### Dependence of the minimum optical phonon frequency of Y2C3N6 (C2/m) on biaxial strain in the (001) plane

This section determines the biaxial strain in the (001) plane at which the minimum optical phonon frequency of Y2C3N6 (C2/m) equals 112.3 cm⁻¹ to within 0.5 cm⁻¹, using PBEsol calculations in the unnamed plane-wave code. Calculations can be carried out only at -4.5, -3, -1.5 and 0 %.

Starting at 0 %, the calculation returns 108.9 cm⁻¹.

The search began at an extreme of the available settings. The value obtained there was too low, which leaves only settings on one side. Of these, -3 % is taken next and gives 115.5 cm⁻¹.

A linear estimate from the last two runs gives about -1.5 %. Since -1.5 % is the nearest available setting, it is used next, yielding 112.5 cm⁻¹.

This value meets the target of 112.3 cm⁻¹ within the tolerance, and no further run is needed.